We look for a crystal with a band gap of 1.060 eV, give or take 0.100 eV, among 14 crystals that contain aluminium. The band gap is computed for one candidate after another, with GLLB-SC in GPAW. All calculations start from structures relaxed with PBEsol.

Below is the mean atomic mass for all candidates, known before the search starts.

| candidate | mean atomic mass (u) |
|---|---|
| YScAl4N6 (Pm) | 27.2 |
| Al8C4S3O (R3m) | 23.5 |
| AlIn2As3 (I-4m2) | 80.2 |
| AlP (zinc blende) | 29.0 |
| AlGa2N3 (P3m1) | 34.7 |
| Al2GaInSe6 (Pm) | 71.2 |
| AlGaB2N4 (P3m1) | 21.8 |
| Al3In5AsP7 (Cm) | 59.2 |
| Al2SbAs (P3m1) | 62.7 |
| Al2InSb3 (P3m1) | 89.0 |
| AlIn3P4 (P3m1) | 61.9 |
| Al3GaP4 (P-43m) | 34.3 |
| Al7GaN8 (Pm) | 23.2 |
| AlAs (wurtzite) | 51.0 |

In earlier results for crystals that contain aluminium, the ones whose mean atomic mass is higher mostly have a band gap that is smaller, so the mean atomic mass is a useful guide here. First up is AlAs, with a band gap of 2.941 eV. The value lies above the target, and AlIn2As3, whose mean atomic mass of 80.2 u is higher, is tried next. The result is 0.964 eV. This crystal meets the requirement, which finishes the search after two runs.